**Selecting from crystals that contain antimony by maximum zone-centre phonon frequency without LO shift**

The question was which of 9 crystals that contain antimony came to a maximum zone-centre phonon frequency without LO shift of 407.6 cm⁻¹, within 8.0 cm⁻¹. Candidates were calculated one after the other with PET-MAD-S 1.6+D3(BJ) in UPET.

Listed below is the mean atomic mass of each candidate, known in advance.

| candidate | structure | mean atomic mass (u) |
|---|---|---|
| Sb2SeSI2 | Pmn2_1 | 101 |
| AlGa3Sb3As | R3m | 85 |
| Bi5SbTe6 | P3m1 | 161 |
| NaSbF4 | R-3m | 37 |
| Al2Ga2InSb5 | Cm | 92 |
| In5SbAs4 | I-4m2 | 100 |
| SbAsTe2Se | Cm | 106 |
| Al2InSb3 | I-4m2 | 89 |
| Al4SbAs3 | P-43m | 57 |

Among crystals that contain antimony, a higher mean atomic mass had mostly gone with a lower maximum zone-centre phonon frequency without LO shift in earlier results. The search was steered by this. The search began with Sb2SeSI2. Result: 317.8 cm⁻¹. Since the value was too low, the next candidate needed a lower mean atomic mass. Al4SbAs3, at 57 u, was run and gave 385.9 cm⁻¹. A straight line through the last two results put the target at a mean atomic mass of about 43 u. Of those left, NaSbF4 came nearest (37 u) and gave 439.2 cm⁻¹. The search ended without a match. The results so far and the rule guiding the search indicated that the wanted crystal should have a mean atomic mass between 37 u and 57 u, but none of the untried candidates fell in that range. The closest result was that of Al4SbAs3, at 385.9 cm⁻¹.